### Tuning the volume per atom of Ga2In3As2P3 (Imm2) by biaxial strain in the (001) plane

We seek the biaxial strain in the (001) plane for which the volume per atom of Ga2In3As2P3 (Imm2) equals 24.444 Å³ within 0.020 Å³. The calculations are done with PBEsol using VASP 6.6.1. Runs were possible only at the settings -0.5, 0, +0.5 and +1 %.

The starting point is 0 %. It gives 24.224 Å³. The result so far is too low. It is known that stretching a crystal usually gives it more volume. The next run therefore uses +0.5 %. It gives 24.341 Å³.

A straight line through the last two runs reaches the target at about +0.94 %. The nearest available setting is +1 %. It gives 24.455 Å³. The target is reached at +1 %, with 24.455 Å³. In total, three runs were made.

The runs described above are summarised here in the order in which they were performed.

```
strain (%)  volume per atom (Å³)
0                         24.224
0.5                       24.341
1                         24.455
```